Question: at which biaxial strain in the (001) plane does the volume per atom of Ba2HfTiO6 (P4/mmm) reach 14.21 Å³, within 0.03 Å³? Calculations with PBE in VASP answer it. Runs are possible only at 0, +1, +2 and +3 %.

We start at 0 % and get 14.01 Å³. The value so far is too low. Since stretching a crystal usually gives it more volume, the next run uses +2 %. It gives 14.41 Å³. The linear estimate from the last two runs is about +1.0 %. We run at +1 %, the closest available setting, and get 14.21 Å³. This lies within the tolerance, so the search ends after three runs.